Using GPAW at the PBEsol level, I search for the thickness of a film with (11-20) faces that brings the band gap of MgZn2HgS4 (P3m1) to 2.231 eV, with a tolerance of 0.030 eV. I could only run calculations at 3.9, 5.9, 7.8 and 9.8 Å, so the answer is restricted to these settings.

My first run, at 7.8 Å, gives 2.001 eV. The value lies below the target. With only one point I cannot tell the direction, so I try 3.9 Å next and obtain 2.449 eV.

The runs at 3.9 Å and 7.8 Å enclose the target. A run at 5.9 Å in between yields 2.218 eV. This is close enough to 2.231 eV to meet the tolerance, and I stopped there.